This report tracks a search among 16 crystals that contain tungsten for an elastic constant C11 of 428 GPa within 10 GPa, using LDA in GPAW, one candidate per run.

Known formation energy of the candidates, from earlier calculations:

| candidate | formation energy (eV/atom) |
|---|---|
| TaW2Mo (F-43m) | -0.1171 |
| TaRuW2 (F-43m) | -0.0283 |
| WS2 (P6_3/mmc) | -1.0455 |
| TaRuWMo (F-43m) | -0.0812 |
| TiTaRuW (F-43m) | -0.1370 |
| WMo (CsCl type) | -0.0143 |
| WMoS4 (P-6m2) | -1.0760 |
| WAs (I4_1md) | 0.0798 |
| WMoTe4 (P-6m2) | -0.2164 |
| TaNbW2 (F-43m) | -0.0834 |
| TaW2 (I4/mmm) | -0.1207 |
| NbW3 (P4/mmm) | -0.0678 |
| WMoSe4 (P-6m2) | -0.6746 |
| TaNbRuW (F-43m) | -0.1083 |
| WSiGe (I4mm) | -0.2090 |
| WSe2 (P6_3/mmc) | -0.6129 |

Among crystals that contain tungsten, a higher formation energy has mostly gone with a higher elastic constant C11 in earlier results, and the choice follows this. Run 1, WMoSe4: 205 GPa. Too low. We move to a higher formation energy and take WMo (-0.0143 eV/atom), which gives 546 GPa. Linear estimate from the last two results: formation energy about -0.2428 eV/atom. Nearest remaining: WMoTe4, with -0.2164 eV/atom, giving 147 GPa. A linear estimate from the last two results places the target near a formation energy of -0.0741 eV/atom. The closest remaining candidate is NbW3, at -0.0678 eV/atom, which gives 471 GPa. A straight line through the last two results meets the target at a formation energy of about -0.0875 eV/atom, so we calculate TaNbW2, the nearest remaining at -0.0834 eV/atom, and get 427 GPa. This is the crystal that was looked for, and the search ends.